We searched for the biaxial strain in the (001) plane that brings the volume per atom of Al6CoPtRu4 (P4/mmm) to 12.90 Å³ within 0.01 Å³, using PBEsol in VASP 6.6.1. Runs are available only at -1, -0.5, 0, +0.5 and +1 %.

Starting at 0 %, we obtain 13.05 Å³. The value so far is too high. Since stretching a crystal usually gives it more volume, the next setting is −0.5 %, which gives 12.97 Å³. A straight line through the last two runs reaches the target near −0.94 %. The nearest available setting, −1 %, gives 12.90 Å³. The result is within tolerance, which ends the search after three runs.